For 9 crystals of three elements, the minimum direct gap is computed one by one with HSE06 using the unnamed plane-wave code, until a value of 2.974 eV within 0.200 eV is found. For each candidate, the formation energy from earlier calculations is given in the table below.

| candidate | structure | formation energy (eV/atom) |
|---|---|---|
| HfCdN2 | I4_1/amd | −0.768 |
| HgZnTe2 | P3m1 | −0.427 |
| CdGeN2 | Pna2_1 | 0.000 |
| SrAg2S2 | I4_1/amd | −1.027 |
| Bi2SeO2 | I4/mmm | −0.901 |
| SrTa2O6 | P-31m | −3.112 |
| ScAgSe2 | I-42d | −1.170 |
| AlAuTe2 | I-42d | −0.406 |
| CaTiF6 | Fm-3m | −3.835 |

For crystals of three elements, a smaller minimum direct gap has mostly been found together with a higher formation energy in earlier results, and candidates are chosen on this basis. The first crystal calculated is Bi2SeO2, with a minimum direct gap of 2.185 eV. Since the result is too low, a lower formation energy is required. The candidate ScAgSe2 (−1.170 eV/atom) gives 2.984 eV. This crystal is accordingly taken as the one that was looked for, and no further crystals are examined.